This record addresses the following question: at which share of Zr replaced by Ti does the lattice parameter a of ZrRe2 (P6_3/mmc) reach 5.22 Å, within 0.01 Å? The answer is determined by calculations with r2SCAN in VASP 6.6.1. The search is restricted to the computed settings, namely 0, 25, 50, 75 and 100 %.

At 75 %, the initial calculation yields 5.19 Å. The value is lower than required. A second run, at 50 %, is needed to see which way it changes, and it gives 5.22 Å. The search therefore ends, having required two runs in total.